**CoNi3Si8 (Pmmm): choice of share of Ni replaced by Pd for a target lattice parameter b**

r2SCAN calculations in VASP 6.6.1 are used to find the share of Ni replaced by Pd that gives CoNi3Si8 (Pmmm) a lattice parameter b of 5.484 Å. A result within 0.020 Å counts as a match. The choice of setting is limited to 0, 33.3, 66.7 and 100 %.

The first run, at 100 %, gives 5.805 Å.
The search began at the end of the range. That first value was too high. So the remaining settings all lie on one side. Next comes 33.3 %, which gives 5.486 Å.
This lies close enough to the target of 5.484 Å. The search stops after two runs.